Candidates for a target mean nearest-neighbour distance among crystals of four elements

Objective: identify which of 12 crystals of four elements has a mean nearest-neighbour distance of 2.3547 Å, within 0.0300 Å. The mean nearest-neighbour distance is calculated with PBEsol+D3(BJ) in SIESTA 5.4.2, one candidate at a time.

Each candidate's mean atomic mass is available in advance, as listed:

```
candidate           mean atomic mass (u)
Cd3BrCl3F2 (Fmm2)                  62.39
Al4SbAs2P (Amm2)                   51.31
Zn4CdSe3S2 (I-4m2)                 67.50
AlIn2SbAs2 (Imm2)                  88.04
AlGa2InO6 (Cm)                     37.72
Bi2Sb2Te5S (P1)                   133.15
Cd4Te2SeS (Cm)                    101.98
Zn2HgTe2Se (P3m1)                 110.92
Na4Mg2Se3S (Fmm2)                  40.95
Mg2ZnCdSe4 (Cm)                    67.79
H6CNF (R3m)                         5.67
Cs2CuBiF6 (Fm-3m)                  65.23
```

Within crystals of four elements, earlier results link a higher mean atomic mass to a larger mean nearest-neighbour distance in most cases. The selection relies on this.

The first candidate is AlIn2SbAs2, with a mean nearest-neighbour distance of 2.5882 Å. The result is above the target, so the next candidate has a lower mean atomic mass: Mg2ZnCdSe4, at 67.79 u. It gives 2.5065 Å. Joining the last two results by a straight line gives a mean atomic mass of roughly 30.17 u for the target. The closest candidate left is AlGa2InO6, with 37.72 u. It gives 1.8629 Å. By a linear estimate from the last two results, the target lies at a mean atomic mass near 60.70 u. Cd3BrCl3F2, at 62.39 u, is the closest remaining candidate and gives 2.3512 Å. Cd3BrCl3F2 meets the target with 2.3512 Å, after four runs.